The aim is to find, among 9 crystals of space group I4mm, one with a basal-plane product of resistivity and mean free path of 18.572 ×10⁻¹⁶ Ω m², within 0.500 ×10⁻¹⁶ Ω m². Candidates are calculated one after the other with PBEsol in VASP.

Each candidate has a volume per atom from earlier calculations. These are listed below.

| candidate | volume per atom (Å³) |
|---|---|
| LaIrSi3 | 17.78 |
| FeCoPd | 12.34 |
| FeCoNi | 10.65 |
| Ti2NbCN2 | 9.94 |
| AlNiAg | 13.56 |
| FeCoPt | 12.42 |
| CaIrSi3 | 17.14 |
| NbWMo | 16.11 |
| HfTaNbN3 | 10.80 |

Among crystals of space group I4mm, a larger volume per atom has mostly gone with a larger basal-plane product of resistivity and mean free path in earlier results. The search uses this as a guide. The first candidate is FeCoPd. Its basal-plane product of resistivity and mean free path comes out as 7.002 ×10⁻¹⁶ Ω m². This is too low, so the next candidate has a larger volume per atom: CaIrSi3, with 17.14 Å³. It gives 17.253 ×10⁻¹⁶ Ω m². Linear estimate from the last two results: a volume per atom of about 17.76 Å³. The closest remaining candidate is LaIrSi3, at 17.78 Å³. Result: 18.901 ×10⁻¹⁶ Ω m². This matches 18.572 ×10⁻¹⁶ Ω m² within the tolerance. The search ends here.